### Screening of crystals that contain indium for a chosen formation energy

Target: a formation energy of −1.824 eV/atom, within 0.090 eV/atom. Candidates: 14 crystals that contain indium. Each is calculated in turn with MACE-MPA-0+D3(BJ) in MACE.

For each candidate, the volume per atom was calculated earlier. The table below collects these values.

\begin{tabular}{lr}
\hline
candidate & volume per atom (Å³) \\
\hline
In4PN3 (P-43m) & 17.6 \\
InBi3S6 (R3m) & 24.9 \\
In2O3 (R-3c) & 13.0 \\
GaIn3Sb4 (P-43m) & 33.1 \\
InSe (Pnnm) & 25.9 \\
AlGa2In9Se12 (P31m) & 28.9 \\
YInCO (P6\_3mc) & 16.1 \\
In4TeSeS2 (P3m1) & 29.8 \\
Sc2AlInO6 (P-6m2) & 11.8 \\
GaInAsN (Cm) & 20.0 \\
GaIn2P3 (Imm2) & 24.0 \\
AlInO3 (R3) & 10.9 \\
In2O3 (Ia-3) & 13.4 \\
InN (wurtzite) & 15.8 \\
\hline
\end{tabular}

Earlier results for crystals that contain indium show a trend. Those with a larger volume per atom mostly have a higher formation energy. This guides the choice of candidates. First, GaIn3Sb4 is tried. Its formation energy is −0.055 eV/atom. The last result is too high. A crystal with a smaller volume per atom is next. This is GaInAsN, with a volume per atom of 20.0 Å³. It gives −0.063 eV/atom. The value lies above the target. So the next candidate should have a smaller volume per atom. AlInO3 is chosen, at 10.9 Å³. Its result is −2.395 eV/atom. The target should lie near a volume per atom of 13.1 Å³, by a straight line through the last two results. In2O3 (R-3c) has 13.0 Å³, the nearest value left. The calculation gives −1.804 eV/atom. This is the crystal looked for. The search concludes.